Screening of crystals of space group C2/m that contain sulfur for a target value of shear modulus

This search concerns 10 crystals of space group C2/m that contain sulfur, of which one with a shear modulus within 0.6 GPa of 42.8 GPa is to be found. Each candidate is evaluated separately in the unnamed code with r2SCAN.

Earlier calculations provide the mean nearest-neighbour distance for every candidate, as shown below.

```
candidate    mean nearest-neighbour distance (Å)
Al2NiS4                                   2.3612
GeSnSeS3                                  2.4818
Ca6Ge2SO                                  2.5443
Ca2Mg4Te5S                                2.9084
Ti2NiS4                                   2.3725
CdPbS2                                    2.7152
Cd5PbS6                                   2.6869
Ca2Mg4TeS5                                2.6756
CdPb5S6                                   2.8355
Ca2Mg4Te3S3                               2.6950
```

The choice of candidates is guided by earlier results for crystals of space group C2/m that contain sulfur, in which a larger mean nearest-neighbour distance mostly goes with a lower shear modulus. GeSnSeS3 was calculated first and yielded 31.1 GPa. To bring the value up, the next pick had a smaller mean nearest-neighbour distance. It was Al2NiS4, whose mean nearest-neighbour distance was 2.3612 Å, and the result was 42.9 GPa. This is within the tolerance of the target, so this crystal is the one sought, and the search was ended after two runs.